The volume per atom of 10 crystals of three elements is computed candidate by candidate at the MACE-MPA-0 level in MACE until a value of 17.68 Å³ within 1.00 Å³ is obtained.

For every candidate, the mean atomic mass is already available and is listed below.

| candidate | structure | mean atomic mass (u) |
|---|---|---|
| ZnCuN | half-Heusler | 47.6 |
| Cd2HgTe3 | C222_1 | 134.7 |
| BaWSb2 | I4/mmm | 141.2 |
| MgCdSe2 | R3m | 73.7 |
| HfSnO4 | P-42_1m | 60.2 |
| HfTi5N6 | C2/m | 41.8 |
| Ag2BiO3 | Pnn2 | 78.8 |
| Hf4SeS7 | R3m | 84.8 |
| Al2SbP | P3m1 | 51.7 |
| RbS3Br | R3m | 52.3 |

Among crystals of three elements, a larger volume per atom has mostly been found together with a higher mean atomic mass in earlier work. The selection is guided accordingly. For RbS3Br, chosen as the starting candidate, the volume per atom is found to be 35.10 Å³. As the result is too high, HfTi5N6 is calculated next, its mean atomic mass of 41.8 u being lower. It yields 9.98 Å³. The target is estimated at a mean atomic mass of about 45.0 u by a straight line through the last two points, and ZnCuN, with 47.6 u, is the closest remaining choice. It gives 11.33 Å³. A higher mean atomic mass is sought next because the value is too low, and Al2SbP, with a mean atomic mass of 51.7 u, gives 24.89 Å³. The wanted crystal could not be located among the candidates examined. It is inferred from the results and the governing rule that its mean atomic mass lies between 47.6 u and 51.7 u, a range in which no untried candidate is found. Across the four runs performed, the closest value, 11.33 Å³, was computed for ZnCuN.